Calculations with PBEsol in VASP 6.6.1 serve to establish the biaxial strain in the (100) plane at which FeCoB2 (Amm2) attains a Fermi velocity of 2.110 ×10⁵ m/s, within 0.005 ×10⁵ m/s. The available runs are restricted to the settings 0, +1, +2 and +3 %.

A first calculation at +1 % gives 2.062 ×10⁵ m/s.

The result lies below the target. To establish the direction, a second calculation is carried out at +2 %, which yields 2.108 ×10⁵ m/s.

The value is within the tolerance of the target, so the search stops here, after two runs in total.